# Tuning the volume per atom of Ba2ScNbO6 (P4/mmm) by biaxial strain in the (001) plane

Aim: the biaxial strain in the (001) plane that brings the volume per atom of Ba2ScNbO6 (P4/mmm) to 14.234 Å³, within 0.030 Å³. Method: r2SCAN in GPAW. My calculations are restricted to the settings -1.6, -0.8, 0, +0.8 and +1.6 %, so I cannot evaluate any value in between.

I begin with a run at 0 % and obtain 14.071 Å³.

The result so far is too low. Since stretching a crystal usually gives it more volume, I move to +1.6 %, which gives 14.387 Å³.

Drawing a straight line through the last two runs puts the target at roughly +0.83 %. I take +0.8 %, the nearest available, and get 14.229 Å³.

With this the target is met, and I close the search after three runs.